Calculations with LDA in ABINIT 10.8.3 are used to identify which of 13 crystals that contain hafnium reaches a formation energy of −1.802 eV/atom, within 0.100 eV/atom, by taking the candidates one at a time.

The mean nearest-neighbour distance of every candidate is already known from earlier calculations, as the following table shows.

\begin{tabular}{lrr}
\hline
candidate & structure & mean nearest-neighbour distance (Å) \\
\hline
SrHfS3 & cubic perovskite & 2.634 \\
HfGeO4 & Cmmm & 1.916 \\
HfTa2C3 & I4/mmm & 2.210 \\
ZrHfO4 & I4\_1/a & 2.041 \\
Hf3TiO8 & Pmm2 & 1.994 \\
SrHf2PbO6 & P4/mmm & 2.190 \\
Hf2TiN3 & P-3m1 & 2.171 \\
HfSeS & P3m1 & 2.545 \\
HfPd2 & I4/mmm & 2.735 \\
HfInAu2 & Heusler & 2.865 \\
HfZnAu2 & Heusler & 2.779 \\
HfTaC2 & P4/mmm & 2.235 \\
BaSrHfTiO6 & Pmm2 & 2.090 \\
\hline
\end{tabular}

In earlier results for crystals that contain hafnium, a larger mean nearest-neighbour distance has mostly been accompanied by a higher formation energy. We use this trend to decide which of the candidates to examine.

We start with HfInAu2, for which the calculation gives −0.475 eV/atom.

Because the last value is too high, the next candidate should have a smaller mean nearest-neighbour distance. SrHfS3, at 2.634 Å, is chosen and yields −1.841 eV/atom.

This is within the tolerance around the target of −1.802 eV/atom, so the crystal sought has been found.